Finding the biaxial strain in the (100) plane at which LuScSi2O7 (C2) reaches a chosen minimum direct gap

The task is to find the biaxial strain in the (100) plane at which LuScSi2O7 (C2) has a minimum direct gap of 4.67 eV, allowing a deviation of 0.02 eV. To do so, we perform calculations with optB88-vdW in VASP 6.6.1. Before these calculations were made, the structures were relaxed with PBEsol. Only the settings 0, +1.2, +2.4 and +3.6 % are available for the calculations.

We begin at 0 % and obtain 4.88 eV.

Since the first run sat at the edge of the available settings and its value was too high, the remaining settings all lie on one side. Of these, +2.4 % is tried next and gives 4.68 eV.

The result meets the target of 4.67 eV within the tolerance, and no further runs are needed.